PbZrO3 (Amm2): the strain along [010] under uniaxial stress required for a prescribed uniaxial stress

Calculations at the PBEsol level in Quantum ESPRESSO 7.5 were used to locate the strain along [010] under uniaxial stress at which PbZrO3 (Amm2) attains a uniaxial stress of -2.6 GPa, to within 0.3 GPa. Runs can be carried out only at -1.5, -0.75, +0.75 and +1.5 %, with no intermediate settings.

Starting at +1.5 %, we obtain 2.7 GPa. It is known that more stretching needs more tensile stress. As the value reached so far is too high, the search moves to the side this points to, where -0.75 % gives -1.4 GPa.

From a straight line through the last two points, the target should lie at roughly -1.41 %. The run at -1.5 %, the nearest setting available, yields -2.7 GPa. This agrees with the target of -2.6 GPa within the tolerance, and the search therefore ends here.